**Interlayer binding energy of sheets that contain selenium: locating a target value**

Which of the 13 sheets that contain selenium has an interlayer binding energy of 0.298 J/m², within 0.010 J/m², is found by calculating candidates in turn with PBE+D3(BJ) in VASP 6.6.1. For each candidate, the layer spacing is already available from previous calculations:

```
candidate                              form  layer spacing (Å)
MoTeSe                 parallel, Te over Mo              6.638
ScGeSbSe4              parallel, Se over Sc             12.822
TiTeSe                 parallel, Se over Te              6.916
BiAsTeSe2           turned 180°, Te over Bi              9.674
SnTeSe              turned 180°, Te over Sn              6.236
TaSe2                  parallel, Se over Se              6.840
InSbTeSe2           turned 180°, Te over Se             10.361
TaSeS                  parallel, Se over Ta              6.151
HfSe2      turned 180°, Se over a deeper Se              6.194
ZrSeS                 turned 180°, S over S              5.990
GaSbTeSe2              parallel, Se over Se              9.457
Ga2TeSe                parallel, Te over Ga              8.139
GaIn2Se4            turned 180°, Se over Se             14.067
```

Among sheets that contain selenium, a larger layer spacing has mostly gone with a lower interlayer binding energy in earlier results. The search uses this as a guide.

First candidate: TiTeSe, with 0.355 J/m². The last result is too high, so the next candidate has a larger layer spacing: Ga2TeSe, with 8.139 Å. It gives 0.298 J/m². The tolerance is met, and the search ends with this crystal.